**Searching crystals that contain magnesium for a target band gap**

There are 11 crystals that contain magnesium to choose from. We want one with a band gap of 1.74 eV, give or take 0.06 eV. We calculate one candidate at a time with PBEsol in GPAW 26.7.0. We already have the formation energy for each candidate from earlier calculations. Here they are.

| candidate | structure | formation energy (eV/atom) |
|---|---|---|
| Mg6TeSe4S | P3m1 | −1.162 |
| Mg2CdAg | Heusler | −0.178 |
| MgZn5O6 | C2 | −1.655 |
| NaLaMg4P4 | P2/m | −0.855 |
| MgSnO3 | I4/mcm | −1.838 |
| Mg2HgSeS2 | Imm2 | −0.978 |
| MgS2 | R-3m | −0.889 |
| MgSnO3 | Cm | −2.057 |
| MgCd3Te2SeS | Pmm2 | −0.616 |
| MgZnNi4O8 | I-4 | −1.183 |
| MgZrSb2 | R-3m | −0.433 |

Earlier results for crystals that contain magnesium show a trend. Those with a higher formation energy mostly have a smaller band gap. I used this to choose the next candidate.

First we calculate NaLaMg4P4. It gives 0.92 eV. Since the result is too low, we look for a lower formation energy. MgSnO3 (I4/mcm) has −1.838 eV/atom. Its result is 1.61 eV. We draw a straight line through the last two results. It meets the target at a formation energy of about −2.023 eV/atom. The nearest remaining crystal is MgSnO3 (Cm) (−2.057 eV/atom). Its result is 1.75 eV. That matches the target of 1.74 eV within the tolerance. The search ends with this crystal.